## Biaxial strain in the (001) plane needed for a chosen mean nearest-neighbour distance in TaNbPtRu5 (Pmm2)

This search finds the biaxial strain in the (001) plane for which the mean nearest-neighbour distance of TaNbPtRu5 (Pmm2) equals 2.688 Å within 0.003 Å. Calculations: MACE-MPA-0, MACE 0.3.16. The search is limited to -3, -2, -1 and 0 %. Runs at other settings are not possible.

The first run, at 0 %, gives 2.753 Å. Because stretching a crystal usually moves its atoms apart, a result that is too high calls for a move toward −2 %. That run gives 2.718 Å.

A linear estimate from the last two runs points to about −3.7 %. We run the nearest setting, −3 %, and get 2.690 Å. This lies within the tolerance of the target. The search took three runs.

The runs appear below in the order in which they were done.

| strain (%) | mean nearest-neighbour distance (Å) |
|---|---|
| 0 | 2.753 |
| −2 | 2.718 |
| −3 | 2.690 |